Target: a band gap of 1.18 eV for PtSe2 (single layer), with a tolerance of 0.01 eV. We vary the strain along the line at right angles to a shortest lattice vector under uniaxial stress and calculate each case with PBEsol in VASP 6.6.1. Only 0, +1, +2 and +4 % are possible settings for a run here.

The first calculation is at 0 %, and it gives 1.38 eV. The first run used an end of the available range and gave a value above the target. Only settings on one side remain, so +1 % is run next. It gives 1.35 eV. We moved toward the target but not far enough. The next run, at +2 %, gives 1.30 eV. A linear estimate through the last two runs points to about +4.4 %. We run the nearest setting, +4 %, and obtain 1.18 eV. That is within the tolerance, so the search stops here.

Laid out in one table, in the order they were done, the runs look like this:

\begin{tabular}{lr}
\hline
strain (\%) & band gap (eV) \\
\hline
0 & 1.38 \\
1 & 1.35 \\
2 & 1.30 \\
4 & 1.18 \\
\hline
\end{tabular}